This section records a search for the pressure at which the band gap of BaBr2 (Pnma) equals 6.540 eV to within 0.040 eV. All runs used GLLB-SC in GPAW. The crystal structures come from an earlier relaxation with PBEsol. The answer has to come from runs at 0, 2, 4 and 8 GPa, as I cannot run at any other setting.

My first run was at 0 GPa, and the result is 7.347 eV. My first run used a setting at one end of the range, and its value came out too high. That leaves only the settings on one side, so I ran 4 GPa next. It gives 6.776 eV.

That was the right direction, but not far enough. The next run, at 8 GPa, gives 6.528 eV. That result lies close enough to the target of 6.540 eV, and the search stops after three runs. Between the runs, an interpolation puts exactly 6.540 eV at about 7.81 GPa.